Ti3Cu4 (I4/mmm): volume per atom against biaxial strain in the (001) plane

Runs with PBEsol in VASP are used to find the biaxial strain in the (001) plane at which Ti3Cu4 (I4/mmm) reaches a volume per atom of 13.635 Å³. A deviation of up to 0.030 Å³ is accepted. The settings available for runs are -2.4, -1.2, 0, +1.2 and +2.4 %, and no others.

The search begins with a run at 0 %, which gives 13.466 Å³. So far the result is too low. Since stretching a crystal usually gives it more volume, the next run uses +2.4 %. The result is 13.820 Å³. A straight line through the two latest points suggests +1.1 %. Running at +1.2 %, as close as the settings allow, gives 13.636 Å³. This falls within the tolerance of the target value, 13.635 Å³. The search ends after three runs.